At which biaxial strain in the (0001) plane does the minimum direct gap of Ca3LiMgB3N6 (R-3m) reach 2.47 eV, within 0.01 eV? Calculations with LDA in GPAW 26.7.0 are used to find it. The crystal structures had been relaxed beforehand with r2SCAN. The available settings are 0, +1.2, +2.4 and +3.6 %, and runs at any other setting are not possible.

Starting at 0 % gives 2.59 eV.

Too high at the extreme setting, so the next run moves inward. At +1.2 % the result is 2.53 eV.

A straight line through the last two runs reaches the target at about +2.4 %. The nearest available setting is +2.4 %, which gives 2.46 eV.

This matches the target within tolerance. Three runs in total.